Among 13 crystals that contain nitrogen, one with a minimum direct gap of 1.251 eV, within 0.100 eV, is sought. Calculations with LDA in FLEUR MaX-R8.1 are run one candidate at a time. The crystal structures were relaxed beforehand with another method, PBEsol. The table below gives the mean atomic mass of each candidate, which is already known.

| candidate | structure | mean atomic mass (u) |
|---|---|---|
| Sc2AlN3 | C2/c | 26.5 |
| GaAlN2 | Pmn2_1 | 31.2 |
| Y2ScAlN4 | Cmmm | 38.2 |
| B3P2N | Imm2 | 18.1 |
| BN | wurtzite | 12.4 |
| SrTiN2 | P4/nmm | 40.9 |
| Sc2AlInN4 | Pmmm | 36.0 |
| Zr2SN2 | P-3m1 | 48.5 |
| YAl2GaN4 | P-42m | 33.6 |
| TiNF | half-Heusler | 27.0 |
| TaSbN2O | Fmmm | 69.3 |
| GaAlN2 | R-3m | 31.2 |
| YScIn2N4 | R3m | 52.4 |

Earlier results for crystals that contain nitrogen show a trend. Those with a higher mean atomic mass mostly have a smaller minimum direct gap. We use this to guide the choice.

First, Zr2SN2 is calculated. The result is 1.551 eV.

Too high. A crystal with a higher mean atomic mass is next. YScIn2N4 has 52.4 u and gives 1.301 eV.

This matches the target of 1.251 eV. The search stops with this crystal.